In this exercise I search 10 crystals that contain lithium for an effective electron mass of 0.375 mₑ, within 0.010 mₑ, calculating one candidate at a time with PBE in Elk. Before these calculations, I relaxed the crystal structures with a different method, PBEsol. From earlier calculations I already know the band gap of every candidate:

| candidate | band gap (eV) |
|---|---|
| LiAgS (half-Heusler) | 0.6 |
| Li3Sb (Fm-3m) | 0.7 |
| Na3LiH4 (Pm-3m) | 3.6 |
| Li2ZrN2 (P-3m1) | 1.8 |
| Li2Se (antifluorite) | 3.0 |
| Li3P (P6_3/mmc) | 0.7 |
| Li2S (antifluorite) | 3.4 |
| LiAlO2 (R-3m) | 6.5 |
| Li2Te (antifluorite) | 2.5 |
| Li3As (Fm-3m) | 1.2 |

In earlier results for crystals that contain lithium, the band gap and the effective electron mass mostly rise together: a larger band gap usually means a larger effective electron mass. I let this guide the search.

The first candidate is Li2S, and its effective electron mass comes out as 0.400 mₑ. Since the value is too high, I move to Li2Se, whose band gap is smaller at 3.0 eV. The result is 0.374 mₑ. It matches the target of 0.375 mₑ within the tolerance, so this is the crystal I was looking for.